Goal: a minimum direct gap of 2.06 eV, with a tolerance of 0.10 eV. Candidates: 12 crystals of four elements. Method: WC in SIESTA, one crystal per run. Known from earlier calculations, the volume per atom values of the candidates are as follows.

```
candidate,volume per atom (Å³)
KNaGeAs2 (Ima2),28.3
BaCdPF (P4/nmm),21.5
Cs2AgSbCl6 (Fm-3m),29.2
Y2ScAlO6 (C2/m),11.2
Al4In2Sb3As3 (Cm),28.0
HfZn2SiO6 (R3),10.0
ZrHf2GeO8 (Pmm2),10.8
Al2GaIn2P5 (Cm),22.6
Ba2ZnWO6 (Fm-3m),13.3
La2LuYO6 (P3m1),14.5
Zn2SiSnAs4 (I-4),23.6
BaSrZr2O6 (Fm-3m),14.4
```

Among crystals of four elements, those with a larger volume per atom mostly have a smaller minimum direct gap, according to earlier results. The choice follows that.

Zn2SiSnAs4 comes first, with a minimum direct gap of 0.46 eV. Below target, so La2LuYO6 is chosen for its smaller volume per atom of 14.5 Å³. It yields 4.15 eV. A straight line through the last two results puts the target at a volume per atom of about 19.7 Å³. Closest among those left is BaCdPF (21.5 Å³), which gives 1.09 eV. The search ends without a match. Judging by the results so far and the rule behind the search, the wanted crystal should have a volume per atom between 14.5 Å³ and 21.5 Å³. None of the untried candidates falls in that range. The closest result was that of BaCdPF, at 1.09 eV.